**Screening of crystals of four elements for a given band gap**

From a set of 13 crystals of four elements, a crystal with a band gap of 4.3 eV, within 0.2 eV, is to be found. For this, PBE calculations in GPAW 26.7.0 are carried out on one candidate after another. The table below lists the formation energy of each candidate, as obtained in earlier calculations.

```
candidate	structure	formation energy (eV/atom)
LaYAl2O6	R32	-3.2431
Be2AlN2Cl	P-6m2	-0.7537
CrWSiN	Pmm2	-0.1414
Y4GaPd4Bi	P4/m	-0.8694
HfSi2GeO8	Cm	-2.3771
MnGaNiSn	F-43m	0.1678
YScSi2O7	C2/c	-3.1348
SnPb2Te2Se	Imm2	-0.4041
Nb2WCN2	Immm	-0.5423
Zn2CdSeS2	Imm2	-0.7213
NaLi2Bi3S6	C2/m	-0.7474
YScAl2O6	P-3m1	-3.2084
CaMgZn2O4	P-42m	-2.0120
```

Earlier results show a trend for crystals of four elements: those with a higher formation energy mostly have a smaller band gap. Candidates are chosen with this in mind.

The first calculation concerns CaMgZn2O4. Its band gap comes out at 1.9 eV.

Since the value falls short of the target, the next candidate should have a lower formation energy. The calculation for LaYAl2O6, whose formation energy is -3.2431 eV/atom, gives 4.6 eV.

From the last two results, a straight line gives a formation energy of about -3.1063 eV/atom as the estimate for the target. The candidate closest to it among those remaining is YScSi2O7 (-3.1348 eV/atom), for which the calculation gives 4.4 eV.

The crystal thus meets the target of 4.3 eV, and the search concludes.